Calculations with PBE in VASP are run on 11 crystals of space group Pm in turn. The aim is a volume per atom of 13.5 Å³. The tolerance is 0.5 Å³.

The search uses the known mean atomic mass of each candidate, given below.

| candidate | mean atomic mass (u) |
|---|---|
| SiGeSn4As8 | 83.92 |
| ZrSi2GeO8 | 29.00 |
| VCoPt2Si4 | 76.55 |
| Co3Ni3Pd2 | 70.71 |
| Ta4Nb4As3P5 | 92.19 |
| Li2H2SO | 10.66 |
| CuAg5Sn2 | 105.04 |
| Cu9Ag3Sn4 | 85.65 |
| Nb3MoSi4 | 60.88 |
| Si3Ge2SnC2 | 46.53 |
| Na2BiH2I | 63.98 |

Earlier results cover crystals of space group Pm. They show that a higher mean atomic mass mostly comes with a larger volume per atom. The workflow uses this to pick candidates. The first calculation is for SiGeSn4As8. The volume per atom is 29.6 Å³. The result lies above the target. The search moves to a lower mean atomic mass. The next candidate is ZrSi2GeO8, with 29.00 u. It yields 9.7 Å³. A linear estimate from the last two results points to a mean atomic mass of about 39.49 u. The closest remaining candidate is Si3Ge2SnC2, with 46.53 u. Its result is 16.8 Å³. The search is complete, and it did not find the wanted crystal. Its mean atomic mass should fall between 29.00 u and 46.53 u, given the results and the rule used to choose candidates. No remaining candidate falls there. The closest result, 16.8 Å³, belongs to Si3Ge2SnC2. This took three runs in all.